The question was at which pressure the minimum direct gap of BN (P-6m2) reached 4.23 eV, within 0.01 eV. I answered it with calculations using LDA in GPAW. The calculations could only be run at 0, 1.5, 3 and 6 GPa.

The first run, at 0 GPa, gave 4.30 eV. The result from the first run, made at an end setting, was too high. Because no setting existed past that end, the search could only continue in one direction, and 1.5 GPa gave 4.24 eV. That was within the tolerance of the target, so the search stopped there.